You wanted to know what pressure brings the band gap of S (R-3) to 3.798 eV, give or take 0.020 eV. I ran HISS calculations in the unnamed code to find out. These calculations start from structures relaxed earlier with HSE06+D3. Bear in mind that the only settings available for runs are 0, 0.5, 1 and 2 GPa.

A first calculation at 0 GPa came out at 3.910 eV.

The first run used a setting at one end of the range, and its result was too high. That leaves only the settings on one side, so I tried 0.5 GPa next, which gave 3.785 eV.

That falls within the tolerance, so no further runs were needed.

Interpolating between the runs, exactly 3.798 eV would be reached at about 0.448 GPa.